At which strain along [0001] under uniaxial stress does the volume per atom of Ti4AlCoN2 (P-6m2) come to 12.386 Å³, within 0.020 Å³? Calculations with WC in SIESTA are used to answer this. Results can be obtained for -3, -1.5, 0, +1.5 and +3 %, and for no setting in between or beyond.

The search begins at 0 %, which gives 12.183 Å³.

The next run uses +1.5 % and gives 12.279 Å³. It was chosen because the value so far is too low and stretching a crystal usually gives it more volume.

Fitting a straight line to the last two results puts the target near +3.2 %. The run is made at +3 %, the nearest available setting, giving 12.382 Å³.

The value falls inside the tolerance, which ends the search.